For CaF2 (fluorite), the question is which biaxial strain in the (001) plane brings the minimum direct gap to 7.458 eV, within 0.005 eV. Runs with PBE in SIESTA settle it. Only a discrete set of settings can be examined here, namely -3, -2, -1 and 0 %.

A first calculation at 0 % yields 7.353 eV. A value that is too low at the very edge of the range leaves only one side to search. Of the settings on that side, -1 % comes next. It gives 7.398 eV. A linear estimate from the last two runs places the target near -2.3 %. We take the nearest available setting, -2 %, and obtain 7.436 eV. The last two runs, joined by a straight line, point to roughly -2.6 %. At -3 %, the nearest available setting, the result is 7.457 eV. With this result inside the tolerance, the search is complete. It took four runs.